The biaxial strain in the (10-10) plane at which the density of Ni5Pt3Si4 (P3m1) reaches 10.666 g/cm³, within 0.010 g/cm³, is sought. It is determined by calculations with PET-OMat-S in UPET. Calculations are available only at the settings 0, +0.75, +1.5 and +2.25 %.

The search is begun at 0 %, where 10.743 g/cm³ is found. Because stretching a crystal usually lowers its density, a value that is too high indicates on which side the search should continue. Accordingly, +1.5 % is tried next, and 10.578 g/cm³ is obtained. From a straight line through the two latest points, the target is expected at about +0.70 %. A run at +0.75 %, the nearest possible setting, gives 10.660 g/cm³. The tolerance is met, and no further runs are needed. In all, three runs were made.

A complete record of the runs, arranged in the order of execution, is given in the table below.

| strain (%) | density (g/cm³) |
|---|---|
| 0 | 10.743 |
| 1.5 | 10.578 |
| 0.75 | 10.660 |